**Finding the biaxial strain in the (0001) plane at which KBe2BO3F2 (R32) reaches a target band gap**

The aim of this numerical experiment is to find the biaxial strain in the (0001) plane at which the band gap of KBe2BO3F2 (R32) reaches 8.421 eV, within 0.007 eV, using PBE0@PBE calculations in GPAW 26.7.0. The crystal structures were taken from an earlier relaxation with PBE. Runs are available at -2.25, -1.5, -0.75 and 0 % and at no other setting.

The first run, at 0 %, gives 8.552 eV. With the first run placed at the outermost setting and its result above the target, every remaining candidate lies on one side. The next step is -0.75 %, and it gives 8.520 eV. Moving on in the same direction, as the last step did not go far enough, we calculate at -1.5 % and obtain 8.475 eV. From a straight line through the last two points, the target should lie at about -2.40 %. The closest setting that can be used is -2.25 %, which yields 8.419 eV. Since this falls inside the tolerance, the search ends, after four runs in total.

The following table gives every run of the procedure in the sequence in which it was performed.

```
strain (%)  band gap (eV)
0                   8.552
-0.75               8.520
-1.5                8.475
-2.25               8.419
```